Search over the strain along [001] under uniaxial stress for NaAgO (I4/mmm), target transverse strain 0.164 %, tolerance 0.030 %. Method PET-MAD-S 1.6, program UPET. Only the following settings are open for runs: -2, -1, +1 and +2 %.

The first calculation, at -2 %, yields 0.335 %.
Current value: too high. Since a crystal that is stretched in one direction usually shrinks across it, the next setting is +1 %. Result: -0.152 %.
A linear estimate gives about -0.9 %. Run at -1 %, nearest possible: 0.162 %.
The target was 0.164 %, and this result is within tolerance. Done.